At which biaxial strain in the (0001) plane does the effective hole mass of Sn3SeS5 (P3m1) reach 0.487 mₑ, within 0.005 mₑ? Calculations with PBEsol in GPAW answer this. Before these calculations, each structure was relaxed with PBE+D3(BJ). Only the settings -2.25, -1.5, -0.75 and 0 % are available for runs.

At −1.5 %, the first calculation gives 0.476 mₑ. To find the direction from a result that is too low, a second run is made at 0 %, giving 0.544 mₑ. The target is bracketed by −1.5 % and 0 %. A run at −0.75 %, in between, gives 0.501 mₑ. The target 0.487 mₑ lies between the results for the neighbouring settings −1.5 % and −0.75 %, but neither is within the tolerance. The closest is −1.5 %, with 0.476 mₑ. A straight line between the two results reaches the target at about −1.17 %.

Each run from this workflow appears below, in the sequence in which it was made.

| strain (%) | hole mass (mₑ) |
|---|---|
| −1.5 | 0.476 |
| 0 | 0.544 |
| −0.75 | 0.501 |